Finding the strain along [11-20] under uniaxial stress at which Li2NbSbO6 (R-3) reaches a target uniaxial stress

For Li2NbSbO6 (R-3), the strain along [11-20] under uniaxial stress is varied until the uniaxial stress comes to 4.332 GPa, within 0.400 GPa. The calculations use PET-OMat-S in UPET. The available settings are -2, -1, +1 and +2 %, and runs at any other setting are not possible.

The search begins at -1 %, which gives -2.033 GPa. The current value is too low. Since more stretching needs more tensile stress, the next run uses +1 %, which gives 2.067 GPa. From the last two runs, a linear estimate gives roughly +2.1 %. The closest setting that can be used is +2 %. It yields 4.071 GPa. That meets the target of 4.332 GPa. Search complete.